### Locating a wanted ionisation energy among films with (001) faces

This entry identifies which of 12 films with (001) faces has an ionisation energy of 7.0 eV, within 0.1 eV. It calculates the ionisation energy for one candidate at a time with r2SCAN in VASP. The geometries rest on a prior relaxation with PBEsol, a different method from the one used for the values. Earlier calculations give the band gap of each candidate, as the following table lists.

```
candidate	crystal structure	film	band gap (eV)
Ti2SO3(001)	–	9 Å, S at the surface	2.3
CaS(001)	rock salt	8.5 Å	2.9
ScN(001)	rock salt	18.0 Å	0.2
HfO2(001)	I4_1/amd	10.5 Å	4.2
ZrO2(001)	P2_1/c	5.2 Å	4.4
TiGe2O6(001)	C2	17.3 Å	4.5
Si(001)	diamond	9.5 Å, H-capped	1.5
SiGeO4(001)	P2_1/c	9.4 Å	3.3
AgAsO2(001)	C2	6.3 Å	2.6
LiAlO2(001)	P4_12_12	9.4 Å	4.5
Zr3Hf2O10(001)	–	8 Å, Hf at the surface	3.7
TiGeO4(001)	P-42_1m	17.6 Å	2.0
```

The search relies on a trend from earlier results for films with (001) faces: where the band gap is larger, the ionisation energy is mostly higher as well.

The search starts with CaS(001), whose ionisation energy comes out at 5.0 eV. The result falls short of the target. The search moves to a larger band gap and takes TiGe2O6(001) (4.5 eV), which gives 8.6 eV. A straight line through the last two results reaches the target at a band gap near 3.8 eV. Nearest among those left is Zr3Hf2O10(001) (3.7 eV), with a result of 5.6 eV. By a linear estimate, the target corresponds to a band gap of about 4.1 eV. Of the candidates left, HfO2(001) with 4.2 eV comes closest and returns 6.2 eV. Since the value lies below the target, the search picks ZrO2(001), whose band gap of 4.4 eV is larger. It gives 7.4 eV. After five runs, the search stops with no crystal found. The results and the guiding rule give the wanted crystal a band gap between 4.2 eV and 4.4 eV, yet none of the untried candidates lies there. ZrO2(001) comes closest, with 7.4 eV.